Screening crystals that contain nitrogen for a given value of bulk modulus

This section searches 13 crystals that contain nitrogen for one whose bulk modulus is 115 GPa, within 6 GPa. Each candidate is calculated in turn with PET-MAD-S 1.6 in UPET 0.3.1.

Values of the volume per atom for all candidates come from earlier calculations and are shown here.

| candidate | structure | volume per atom (Å³) |
|---|---|---|
| B3PN2 | Imm2 | 7.719 |
| Zr2HfTiN4 | Pmm2 | 11.442 |
| InN | rock salt | 12.591 |
| Ta8CN7 | Pm | 13.108 |
| GaIn4BN6 | Cm | 12.639 |
| Ga2PN | Pmc2_1 | 15.382 |
| Sc3AlGa2N6 | C2/m | 10.225 |
| Al2GaP2N | P3m1 | 16.902 |
| WMo3N4 | P2/m | 9.984 |
| Zr3Hf3TiN7 | I4mm | 11.619 |
| Y2Sc4InN7 | R3m | 12.405 |
| SnNF | half-Heusler | 11.774 |
| V4N5 | I4/m | 9.013 |

Since earlier results for crystals that contain nitrogen show that those with a larger volume per atom mostly have a lower bulk modulus, the volume per atom of each candidate offered a guide to where its bulk modulus would lie.

1. The search starts with Zr3Hf3TiN7, which gives a bulk modulus of 223 GPa.
2. This is above the target, and Al2GaP2N is chosen next for its larger volume per atom of 16.902 Å³. It yields 100 GPa.
3. According to a straight line through the last two results, a volume per atom of about 16.258 Å³ should meet the target. The closest of the remaining crystals is Ga2PN, with 15.382 Å³, which gives 119 GPa.

This matches the target of 115 GPa, so the search stops with this crystal.